# A crystal with the target effective hole mass among crystals of space group I4/mmm

Which of these 8 crystals of space group I4/mmm has an effective hole mass of 1.26 mₑ, within 0.05 mₑ? I answered this with revTPSS calculations in VASP 6.6.1, one candidate after another.

Below is the band gap of each candidate, taken from earlier calculations.

```
candidate  band gap (eV)
Al2GaN3             2.69
Sr2ZrO4             3.26
Ca2GeO4             3.32
CsAuBr3             0.59
Sr2SiO4             4.22
SnPb4Te5            0.54
Sc2GaN3             0.45
Sr2PbO4             1.41
```

For crystals of space group I4/mmm, earlier results suggest that the effective hole mass is mostly larger when the band gap is larger. I pick the next candidate with this in mind.

The first candidate is SnPb4Te5, and its effective hole mass comes out as 0.14 mₑ.

The result is too low. Next is Ca2GeO4, whose band gap is larger at 3.32 eV, and it gives 1.24 mₑ.

So this is the one, found after two runs.